One candidate at a time, LDA calculations in CP2K give the volume per atom of 10 crystals of space group Cm, until one reaches 18.37 Å³ within 0.60 Å³. Each candidate's mean atomic mass is available in advance and appears in the table below.

```
candidate     mean atomic mass (u)
MgZn2CdTe4                   97.23
ScAl2InS6                    40.61
AlGaBAs3                     55.38
MgZn2CdS4                    49.46
AlGa2InSb3As                 90.18
Al4Ga4P7N                    38.60
CdCu5O6                      43.84
ScIn3O6                      48.54
Zn2TeS                       72.60
YScGaN3                      40.93
```

In crystals of space group Cm, the volume per atom is mostly larger when the mean atomic mass is higher, as earlier results show. The search uses this trend to pick candidates.

The first candidate is MgZn2CdTe4, with a volume per atom of 30.18 Å³. Too high. The next candidate, AlGaBAs3, has a lower mean atomic mass of 55.38 u and gives 19.65 Å³. The last two results define a straight line that meets the target at a mean atomic mass of about 50.29 u. The nearest remaining candidate, MgZn2CdS4 at 49.46 u, yields 20.96 Å³. The rule of thumb fails for MgZn2CdS4, whose result is further from the target. Other factors besides mean atomic mass play a part, and the search continues. With the value too high, ScAl2InS6 follows, with a lower mean atomic mass of 40.61 u. It yields 19.82 Å³. Since the value is above the target, a crystal with a lower mean atomic mass is chosen next. This is Al4Ga4P7N, at 38.60 u, and it gives 18.58 Å³. With this value inside the tolerance, the crystal is the one sought, and the workflow finishes after five runs.